**Which of the crystals of space group Pmm2 that contain carbon has the wanted bulk modulus**

The task was to find a crystal with a bulk modulus of 63.54 GPa, within 10.00 GPa, among 14 crystals of space group Pmm2 that contain carbon. Calculations used MACE-MPA-0 in MACE 0.3.16, one crystal after another. Earlier work had computed the formation energy for all candidates. The values follow.

```
candidate    formation energy (eV/atom)
NbW2MoC4                        -0.1269
VWC2                            -0.1840
Si3GeSnC3                        0.2029
Si2Ge3Sn2C                       0.2359
Nb2VWC4                         -0.1662
CrW2MoC4                        -0.0231
Si2Ge3Pb2C                       0.3478
Si2Ge3SnPbC                      0.3120
Ta2WMoC4                        -0.1967
NbCrW2C4                        -0.0451
SiGeSnPb2C3                      0.7785
TiNbCN                          -0.6871
Ge2SnPb3C2                       0.7919
VWCN                            -0.3936
```

We relied on a trend seen in crystals of space group Pmm2 that contain carbon. Where the formation energy was higher, the bulk modulus was mostly lower. The next candidate was picked on that basis.

The search began with CrW2MoC4, which gave 382.93 GPa.

That was too high. So a crystal with a higher formation energy came next: SiGeSnPb2C3, with 0.7785 eV/atom. It gave 87.02 GPa.

Too high. The next candidate needed a higher formation energy. Ge2SnPb3C2 had 0.7919 eV/atom and gave 59.41 GPa.

This was the crystal we were looking for. The search stopped.